# Identifying a crystal with the required minimum direct gap from among crystals that contain nitrogen

Which of 15 crystals that contain nitrogen has a minimum direct gap of 1.66 eV, within 0.20 eV? Candidates are calculated one by one, using PBEsol in ABINIT. For guidance, the mean atomic mass of each candidate, already known, is tabulated below.

\begin{tabular}{lrr}
\hline
candidate & structure & mean atomic mass (u) \\
\hline
AlGaIn2N4 & Pm & 47.80 \\
Sn3N4 & P6\_3/m & 58.88 \\
AlIn4BN6 & P3m1 & 48.43 \\
ScBN2 & P3m1 & 20.95 \\
YAl7N8 & Cmmm & 24.36 \\
YAlInN3 & P2\_1 & 45.45 \\
YSc2In2N5 & Imm2 & 47.85 \\
Al2Ga2InN5 & R3m & 37.83 \\
AlN & NiAs type & 20.49 \\
Sc3GaN4 & Pm & 32.58 \\
ScAlN2 & R3m & 24.99 \\
AlGa2In3N6 & P3m1 & 49.58 \\
AlGaBN3 & P3m1 & 24.92 \\
Al2BN3 & P-3m1 & 17.80 \\
NaSi2N3 & Cmc2\_1 & 20.20 \\
\hline
\end{tabular}

Past results for crystals that contain nitrogen suggest that a higher mean atomic mass mostly means a smaller minimum direct gap, and this is used to guide the search.

Starting with Al2Ga2InN5, the minimum direct gap comes out at 1.01 eV.

Next comes Sc3GaN4, chosen for its lower mean atomic mass of 32.58 u because the last result was too low, and it yields 1.42 eV.

The last two results, joined by a straight line, point to a mean atomic mass of about 29.51 u. ScAlN2, with 24.99 u, is the closest remaining candidate and gives 3.12 eV.

Outcome: no match found. The guiding rule, taken together with the results so far, places the mean atomic mass of the required crystal between 24.99 u and 32.58 u. No untried candidate lies in that interval. Closest result recorded: Sc3GaN4, with 1.42 eV.